### Selecting from films with (11-20) faces by ionisation energy

The ionisation energy is to be 3.39 eV, within 0.10 eV, for one of 13 films with (11-20) faces. Candidates are calculated singly with PBEsol, using CP2K. Before these calculations, the structures were relaxed with PBE.

The following table lists the band gap for each candidate, taken from earlier calculations.

```
candidate          crystal structure                   film  band gap (eV)
LiCuHBr(11-20)                   R3m                  7.5 Å            2.3
La2LuYO6(11-20)                 P3m1                  7.6 Å            2.9
Si2Ge3Sn(11-20)                 P3m1        4.1 Å, H-capped            1.9
AlAgO2(11-20)                   R-3m                  8.7 Å            1.3
In3SbAsN(11-20)                 P3m1                  8.3 Å            0.3
HgCdTe2(11-20)                   R3m                  4.7 Å            1.6
PbAs2O6(11-20)                 P-31m                  5.0 Å            3.2
MgZn4S5(11-20)                     –  8 Å, S at the surface            2.5
Ga3AlN4(11-20)                  P3m1                  8.0 Å            1.7
MgSiO3(11-20)                    R3c                  9.8 Å            3.2
La2AgIrSb2(11-20)                R3m                  4.7 Å            0.6
Al2TeC(11-20)                    R3m                  5.5 Å            0.2
ScAlGaN3(11-20)                 P3m1                  6.1 Å            0.8
```

Earlier results suggest that, for films with (11-20) faces, a larger band gap usually comes with a higher ionisation energy, so we choose accordingly.

1. The calculation for La2LuYO6(11-20), taken first, gives 4.16 eV.
2. Too high. We therefore take LiCuHBr(11-20), whose band gap is smaller (2.3 eV), and obtain 5.11 eV.
3. Contrary to the rule of thumb, LiCuHBr(11-20) took the result further from the target. The band gap alone does not decide the matter, and we go on. Since the value exceeds the target, we choose a smaller band gap: La2AgIrSb2(11-20) (0.6 eV), which gives 3.40 eV.

That matches the target within the tolerance, and the search is complete after three runs.